**Band gap across crystals of space group I4mm that contain chlorine**

The aim is a band gap of 1.59 eV, within 0.10 eV, among 13 crystals of space group I4mm that contain chlorine. Each candidate gets its own r2SCAN calculation in VASP.

Known volumes per atom of the candidates, taken from earlier calculations:

| candidate | volume per atom (Å³) |
|---|---|
| La3BiCl4O4 | 19.4 |
| Rb2KAsCl5F | 29.3 |
| LuYCl5F | 32.2 |
| Rb2SnI4BrCl | 40.5 |
| Cs2TeICl5 | 35.6 |
| K2WBrCl5 | 26.9 |
| Cs2SnBr5Cl | 36.0 |
| Li6VBr7Cl | 21.2 |
| Hg2ICl | 33.4 |
| Cs2InAgClF5 | 20.6 |
| Rb2KAsClF5 | 25.7 |
| K2SnI4BrCl | 39.2 |
| Cs2SnI4BrCl | 42.7 |

Among crystals of space group I4mm that contain chlorine, a larger volume per atom has mostly gone with a smaller band gap in earlier results, so the choice is made with that in mind.

A first calculation on Cs2SnBr5Cl returns 1.91 eV. Too high. Next is Rb2SnI4BrCl, which has a larger volume per atom (40.5 Å³), giving 0.76 eV. With the value too low, K2SnI4BrCl comes next for its smaller volume per atom of 39.2 Å³, and it gives 0.80 eV. Ending the search at this point. The runs made so far, read together with the search rule, place the volume per atom of the wanted crystal between 36.0 Å³ and 39.2 Å³. No candidate left untried has a volume per atom in that interval. The nearest we came was Cs2SnBr5Cl's value of 1.91 eV.